## Tuning the density of Pd5IrSi2Ge (Amm2) by biaxial strain in the (010) plane

The task is to find the biaxial strain in the (010) plane at which Pd5IrSi2Ge (Amm2) has a density of 11.145 g/cm³, to within 0.020 g/cm³. The calculations use PET-OMAD-S in UPET 0.3.1. Only the settings -3, -1.5, 0, +1.5 and +3 % are available for runs.

A first run at 0 % returns 11.038 g/cm³. The value so far is too low. Since stretching a crystal usually lowers its density, the next run uses -3 %. It gives 11.242 g/cm³. The linear estimate from the last two runs is about -1.6 %. We use the closest setting, -1.5 %, and get 11.140 g/cm³. The result lies within the tolerance, and the target of 11.145 g/cm³ is met after three runs.

For reference, the runs described so far appear below in the order they were made.

```
strain (%),density (g/cm³)
0,11.038
-3,11.242
-1.5,11.140
```